Searching crystals that contain selenium for a given band gap

Find, among 13 crystals that contain selenium, one with a band gap of 2.830 eV within 0.100 eV. Each candidate is calculated in turn with r2SCAN in GPAW. The structures had been relaxed beforehand with a different method, PBEsol. The candidates, with their known mean atomic mass:

```
candidate,structure,mean atomic mass (u)
Nb2Se3,P2_1/m,84.55
Al4GaHgSe8,F-43m,72.14
RbLiSe,P4/nmm,57.13
Mg2SeS,P4/mmm,39.91
ZnAl2Se4,I-4,62.18
YTlSe2,R-3m,112.81
Mg3TeSeS,Imm2,51.92
Cd2TeSe,P3m1,107.85
BaNiSe3,P6_3/mmc,86.59
Rb2GaInSe4,I-42m,83.92
TaNbSe3,Pm,102.15
Zn3Be3Te2Se3S,P31m,62.28
CdPbSe2,Pmn2_1,119.39
```

Earlier results for crystals that contain selenium show that a higher mean atomic mass mostly goes with a smaller band gap. This guides the choice.

1. Candidate 1 is Cd2TeSe, which gives 0.702 eV.
2. Since the value is too low, Zn3Be3Te2Se3S follows, its mean atomic mass being lower at 62.28 u. It yields 2.441 eV.
3. A linear estimate places the target at about 52.09 u in mean atomic mass. Of the remaining crystals, Mg3TeSeS (51.92 u) is nearest. Result: 2.572 eV.
4. Too low, so the next pick has a lower mean atomic mass: Mg2SeS, 39.91 u, giving 2.884 eV.

This crystal meets the tolerance and ends the search.